**Which of the crystals that contain zinc has the wanted effective hole mass**

Which of 12 crystals that contain zinc comes to an effective hole mass of 0.54 mₑ, within 0.05 mₑ, is found by calculating the candidates one after another with r2SCAN in VASP 6.6.1. Before these calculations, each structure was relaxed with another method, PBEsol.

The table below gives the band gap for each candidate, taken from earlier calculations.

```
candidate         band gap (eV)
LiZnPTeSe3 (P1)            1.40
MgZn5O6 (Cm)               1.60
ZnHgS2 (P3m1)              0.88
LiZnPTe2Se2 (C2)           1.14
Sc2ZnO4 (R3m)              3.22
Sc2Zn2CdO6 (R3m)           1.88
Mg2ZnCdS4 (Pm)             2.95
ZnCdSn2O6 (R3)             1.89
MgZnCd2Te4 (Cm)            1.63
ZnAl2S4 (spinel)           2.91
ZnSiO3 (R-3c)              3.14
MgZn4O5 (R3m)              1.44
```

The choice of candidates is guided by what earlier results show for crystals that contain zinc: a larger band gap usually comes with a larger effective hole mass.

The first candidate is Sc2Zn2CdO6, whose effective hole mass comes out at 1.16 mₑ. To bring the value down toward the target, we take LiZnPTe2Se2, with a smaller band gap of 1.14 eV. Its result is 0.61 mₑ. Following a straight line through the latest pair of results gives a band gap of about 1.05 eV. At 0.88 eV, ZnHgS2 is the closest candidate left, and it gives 0.30 mₑ. That is where the search ends without a match. Judging by the results so far and the rule that guided the search, the crystal we are after should have a band gap between 0.88 eV and 1.14 eV, yet none of the candidates not yet tried falls in that range. The closest result, 0.61 mₑ, came from LiZnPTe2Se2.